Goal: among 12 crystals that contain indium, a crystal with a formation energy of -1.131 eV/atom (within 0.100 eV/atom). Each candidate was run singly with r2SCAN in VASP 6.6.1.

Values of mean nearest-neighbour distance from earlier calculations, one per candidate:

```json
[
  {"candidate": "LaInO3", "structure": "Pnma", "mean nearest-neighbour distance (Å)": 2.2114},
  {"candidate": "MgInAg2", "structure": "Heusler", "mean nearest-neighbour distance (Å)": 2.8974},
  {"candidate": "In8P3N5", "structure": "P3m1", "mean nearest-neighbour distance (Å)": 2.2664},
  {"candidate": "Al2In4SbP5", "structure": "Cm", "mean nearest-neighbour distance (Å)": 2.4837},
  {"candidate": "Al2GaInP4", "structure": "Cm", "mean nearest-neighbour distance (Å)": 2.3795},
  {"candidate": "AlGaInSbAs2", "structure": "Pm", "mean nearest-neighbour distance (Å)": 2.5291},
  {"candidate": "InAu2", "structure": "I4/mmm", "mean nearest-neighbour distance (Å)": 2.8190},
  {"candidate": "Al2GaInP4", "structure": "Pm", "mean nearest-neighbour distance (Å)": 2.3821},
  {"candidate": "Li2GaInS4", "structure": "I-42m", "mean nearest-neighbour distance (Å)": 2.3428},
  {"candidate": "Cs2InAgF6", "structure": "Fm-3m", "mean nearest-neighbour distance (Å)": 2.3492},
  {"candidate": "AlIn3Sb2P2", "structure": "Amm2", "mean nearest-neighbour distance (Å)": 2.5718},
  {"candidate": "In3Ag12Au", "structure": "Pmmm", "mean nearest-neighbour distance (Å)": 2.9187}
]
```

Earlier results for crystals that contain indium showed that those with a larger mean nearest-neighbour distance mostly had a higher formation energy. This guided the choice of candidates. The search began with AlGaInSbAs2. Result: -0.359 eV/atom. Since the value was too high, the next candidate needed a smaller mean nearest-neighbour distance. Li2GaInS4, at 2.3428 Å, was run and gave -1.170 eV/atom. That matched the target of -1.131 eV/atom within the tolerance, and the search among crystals stopped here.